This section searches for the biaxial strain in the (0001) plane that gives TaP (WC type) a mean nearest-neighbour distance of 2.561 Å, within 0.001 Å, using PET-OMat-S in UPET 0.3.1. The workflow can run calculations only at -1.2, 0, +1.2 and +2.4 %.

The first run, at 0 %, gives 2.543 Å. The current value is too low. Since stretching a crystal usually moves its atoms apart, the next setting has to lie on the side that corrects this, which is +2.4 %. It gives 2.561 Å. With that, the target is reached within the tolerance and the workflow stops.